Here the pressure is varied until the calculated mean nearest-neighbour distance of Ta2NbW2C5 (R-3m) lies within 0.0009 Å of 2.1754 Å. All runs use PBEsol in VASP. The available settings are 0, 2.5, 5, 7.5 and 10 GPa, and runs at any other setting are not possible.

The first run, at 0 GPa, gives 2.1895 Å.
It is known that pressure usually brings the atoms closer together. With the value so far too high, the workflow continues on the side this indicates and calculates 5 GPa, which yields 2.1800 Å.
From the last two points, a linear estimate places the target at roughly 7.4 GPa. The run at 7.5 GPa, the closest setting on offer, returns 2.1754 Å.
The value is close enough to the target, and the workflow ends the search at this point.